For Al2HgTe4 (I-4), we look for the share of Al replaced by In that gives a mean nearest-neighbour distance of 2.678 Å within 0.005 Å, using MACE-MPA-0+D3(BJ) calculations in MACE 0.3.16. We restrict the calculations to the settings 0, 25, 50, 75 and 100 %, since the setup admits no others.

At 100 %, the first calculation yields 2.819 Å. An extreme setting opens the search, and its result exceeds the target. The remaining candidates therefore all lie on one side. The protocol now runs 75 % and records 2.754 Å. A straight line through the two latest runs points to about 46 %. The closest available setting, 50 %, returns 2.690 Å. We keep the direction and extend it to 25 %. The result is 2.678 Å. This is close enough to the target of 2.678 Å, and the protocol ends after four runs.

Below we list the runs described so far, one row per run, in order of execution.

```
share replaced (%)  mean nearest-neighbour distance (Å)
100                                               2.819
75                                                2.754
50                                                2.690
25                                                2.678
```